### Exercise: screening crystals of space group P2_1/m for a chosen minimum direct gap

I look among 10 crystals of space group P2_1/m for one with a minimum direct gap of 0.444 eV, within 0.090 eV. Each candidate is calculated separately with r2SCAN+rVV10 in VASP. All calculations start from structures relaxed with another method, rev-vdW-DF2. I list the known mean atomic mass for each candidate here.

| candidate | mean atomic mass (u) |
|---|---|
| Pb3TeO6 | 85 |
| PbSeO3 | 67 |
| Mo2Te3Se | 109 |
| Ge2SeS | 64 |
| Ge3SnSe4 | 82 |
| SnBiSbTe4 | 137 |
| Pb3SeO6 | 80 |
| GeSnSe2 | 87 |
| MoO3 | 36 |
| WMoO6 | 47 |

In earlier results for crystals of space group P2_1/m, the mean atomic mass and the minimum direct gap mostly move in opposite directions: a higher mean atomic mass usually means a smaller minimum direct gap. I let this guide the search.

I start with Mo2Te3Se. The calculation gives 0.978 eV. I need a lower value, so I go to a crystal with a higher mean atomic mass. For SnBiSbTe4, with 137 u, I get 0.386 eV. This is the crystal I was looking for, so the search ends after two runs.